Finding the biaxial strain in the (001) plane that gives ZnHgPI (Pmm2) the in-plane stress we want

We want the biaxial strain in the (001) plane at which the in-plane stress of ZnHgPI (Pmm2) reaches 1.371 GPa, within 0.200 GPa, and we find it with PBEsol calculations in VASP. We can only run calculations at -2, -1, +1 and +2 %, so those are the settings we have to work with.

At −1 %, our first calculation gives −0.787 GPa. Right now we are too low. Here the physics helps: more stretching needs more tensile stress. That points us to +1 %, which gives 0.746 GPa. If we draw a straight line through the last two points, it reaches the target near +1.8 %. We run the closest available setting, +2 %, and get 1.451 GPa. That is within the tolerance, so we stop here after three runs.

This table collects the runs described above, in the order we did them.

```
strain (%),in-plane stress (GPa)
-1,-0.787
1,0.746
2,1.451
```